The target is an in-plane stress of -6.699 GPa (within 0.600 GPa) for ZnGeN2 (R3m). Calculations with PET-MAD-S 1.6 in UPET locate the required biaxial strain in the (0001) plane. Within this study, simulations are restricted to -1.6, -0.8, +0.8 and +1.6 %.

Initially, at -0.8 %, the value is -3.123 GPa.

The value so far is too high. Since more stretching needs more tensile stress, the next run uses -1.6 % and gives -6.442 GPa.

This lies within the tolerance of the target, so the search ends after two runs.